Locating the biaxial strain in the (001) plane at which HfTi3C2N2 (Pmmm) attains a prescribed volume per atom

This section follows a search for the biaxial strain in the (001) plane that gives HfTi3C2N2 (Pmmm) a volume per atom of 10.15 Å³, within 0.01 Å³, the volume per atom being calculated with GFN1-xTB in tblite 0.8.0. The search is confined to the settings -1, -0.5, 0, +0.5 and +1 %, since these are the only ones at which a run can be made.

A first calculation at 0 % yields 10.03 Å³. It is known that stretching a crystal usually gives it more volume. With the current value too low, this fixes the side on which the search must continue, and the run with +1 % returned 10.15 Å³. The value is within the tolerance, so the search stops at this point.